# Which pressure gives GaCuAsCl (I2_12_12_1) the wanted minimum direct gap

I looked for the pressure at which the minimum direct gap of GaCuAsCl (I2_12_12_1) comes to 0.427 eV, within 0.020 eV, using PBE in the unnamed plane-wave code. Settings other than 0, 2, 4 and 8 GPa cannot be run.

Run one, at 4 GPa: 0.525 eV. That is too high, and one run does not show which way to go, so the second run is at 0 GPa. It gives 0.332 eV.

Drawing a straight line through the last two results puts the target near 2.0 GPa. I ran the nearest setting, 2 GPa, and got 0.421 eV. This lies within the tolerance of the target, which ends the search.